The aim was to find which of 11 crystals of space group P4/mmm has an effective hole mass of 2.067 mₑ to within 0.070 mₑ. Candidates were calculated one after another with VASP 6.6.1 at the PBEsol level. Below, the band gap known from earlier calculations is tabulated for each of the candidates.

```
candidate	band gap (eV)
NaLaTa2O7	2.16
Li4PbSe2I2	0.79
Al2InF9	4.46
BaHfIn2O6	0.95
LaSc2S4Br	0.68
Ti2SiPb3O9	1.15
ZrAl2PbO6	1.83
RbBr2F	1.45
CsN3	3.82
LuScAl2O6	1.78
Ba3ZnP2O	0.37
```

Candidates were selected with the help of earlier results for crystals of space group P4/mmm, which show that a larger band gap mostly coincides with a larger effective hole mass. The first candidate was LaSc2S4Br, for which an effective hole mass of 0.608 mₑ was obtained. Since the value fell short of the target, NaLaTa2O7, with a larger band gap of 2.16 eV, was calculated next, yielding 1.020 mₑ. The value being below the target, the next candidate was CsN3, which has a larger band gap (3.82 eV). It gave 2.037 mₑ. Agreement within the tolerance was thereby obtained, and the search among the crystals was ended after three runs.